A target minimum direct gap among films that contain silicon

The goal is to find, among 10 films that contain silicon, one with a minimum direct gap of 4.234 eV to within 0.200 eV. We compute the minimum direct gap candidate by candidate, using PBEsol in GPAW. Earlier calculations have the mean nearest-neighbour distance for all the candidates, listed below.

```
candidate,crystal structure,film,mean nearest-neighbour distance (Å)
WSiC2(11-20),P6_3mc,6.2 Å,1.89
Si2GeSnC2(010),Cm,6.9 Å,1.97
ZnSiN2(11-20),R-3m,8.5 Å,1.85
ZnSiO3(11-20),R3m,7.8 Å,1.75
Y2Si2O7(010),P2_1/c,5.4 Å,1.74
TiSiN2O(010),Cc,5.8 Å,1.69
Ca4SiGe(101),P4/mmm,16.4 Å,3.07
HfSiO4(110),I4_1/amd,7.0 Å,1.73
ZrSiO4(001),I4_1/a,7.8 Å,1.74
Si7C(11-20),P3m1,9.1 Å,2.16
```

So for films that contain silicon, earlier results say the mean nearest-neighbour distance and the minimum direct gap mostly move in opposite directions. A larger mean nearest-neighbour distance tends to mean a smaller minimum direct gap, and we pick on that basis.

Starting with WSiC2(11-20), we get a minimum direct gap of 0.196 eV. Below the target. Next is HfSiO4(110), whose mean nearest-neighbour distance is smaller at 1.73 Å, giving 4.275 eV. That matches 4.234 eV, so the search ends here after two runs.